## Finding a target minimum direct gap among crystals that contain aluminium

Calculations with PBEsol in VASP 6.6.1 are used to identify which of 14 crystals that contain aluminium has a minimum direct gap of 3.46 eV, to within 0.10 eV. They are done one candidate at a time.

The formation energy of each candidate is known from earlier calculations and is listed in the following table.

```
candidate,formation energy (eV/atom)
Al5InAs6 (Cm),-0.392
BaZrAl2O6 (P4/mmm),-2.996
YAlS3 (R32),-1.506
AlH2F (P4/mmm),-1.158
Al2SiO5 (Pnma),-3.036
YScAl2N4 (R3m),-1.511
Al2InAsP2 (I-4m2),-0.397
K2LaAlTe4 (C2/m),-0.982
Al2AsP (R3m),-0.497
TaAlO4 (Cmmm),-2.983
AlB3P4 (P-43m),-0.212
AlCuSeS (I2_12_12_1),-0.714
Al7GaN8 (P3m1),-1.406
AlGa3O6 (R32),-2.245
```

The choice is guided by earlier results for crystals that contain aluminium, which show that those with a higher formation energy mostly have a smaller minimum direct gap.

1. The search opens with K2LaAlTe4. Its minimum direct gap is 0.35 eV.
2. The result falls short of the target. The next candidate therefore has a lower formation energy: Al2SiO5 (−3.036 eV/atom), which gives 5.16 eV.
3. From the last two results, a linear estimate places the target near a formation energy of −2.310 eV/atom. AlGa3O6, with −2.245 eV/atom, is the nearest candidate left and gives 3.49 eV.

This crystal is therefore the one that was sought, and the search ends here.